Which of 12 crystals that contain tungsten has a volume per atom of 17.903 Å³, within 0.100 Å³? To find out, the volume per atom is calculated with PBE+D3(BJ) in VASP, one candidate at a time. For every candidate, the mean atomic mass is known in advance and given in the following table.

| candidate | mean atomic mass (u) |
|---|---|
| WMo3S8 (Pm) | 60.7 |
| WMoP2Br2 (P-6m2) | 83.6 |
| Zr2W2Se5S3 (P3m1) | 86.8 |
| NbW3Se5S3 (Pm) | 94.6 |
| VW3Se8 (P3m1) | 102.9 |
| TiW3Se5S3 (P3m1) | 90.9 |
| TaWSe4 (Cm) | 113.4 |
| TaPtW2Se8 (P-6m2) | 114.6 |
| VWSe4 (P-3m1) | 91.8 |
| W3MoTe2S6 (Pm) | 91.3 |
| ReW3Se3S5 (P3m1) | 94.6 |
| ReWSe4 (P2_1/m) | 114.3 |

Past results for crystals that contain tungsten suggest that a higher mean atomic mass mostly comes with a larger volume per atom. The search leans on that tendency when picking candidates. First in line is WMo3S8, with a calculated volume per atom of 17.533 Å³. Being too low, the result points towards a higher mean atomic mass, so WMoP2Br2 is tried next. Its mean atomic mass is 83.6 u, and it yields 17.956 Å³. This result is close enough to the target of 17.903 Å³, which makes this crystal the one sought.